### Crystals with the spinel structure selected by their elastic constant C44

Using PBEsol in the unnamed code, we calculate the elastic constant C44 of 11 crystals with the spinel structure one at a time until one reaches 43 GPa, within 2 GPa. The mean nearest-neighbour distance of every candidate is already known from earlier calculations and is collected below.

| candidate | mean nearest-neighbour distance (Å) |
|---|---|
| ZnIn2S4 | 2.431 |
| Sc2ZnO4 | 2.039 |
| Cr2CdS4 | 2.400 |
| MgIn2O4 | 2.076 |
| Cr2CdO4 | 2.014 |
| Al2CuO4 | 1.917 |
| Ga2CuO4 | 1.972 |
| MgRh2O4 | 2.018 |
| MgCr2O4 | 1.980 |
| ZnAl2O4 | 1.921 |
| Mg2TiO4 | 1.907 |

Earlier results for crystals with the spinel structure show that those with a larger mean nearest-neighbour distance mostly have a lower elastic constant C44. This trend guides the choice among the candidates.

Starting with MgIn2O4, we obtain an elastic constant C44 of 72 GPa. Being above the target, this result leads us to Cr2CdS4, which has a larger mean nearest-neighbour distance of 2.400 Å. The calculation returns 42 GPa. That crystal meets the target within the tolerance, so the search concludes here, having taken two runs.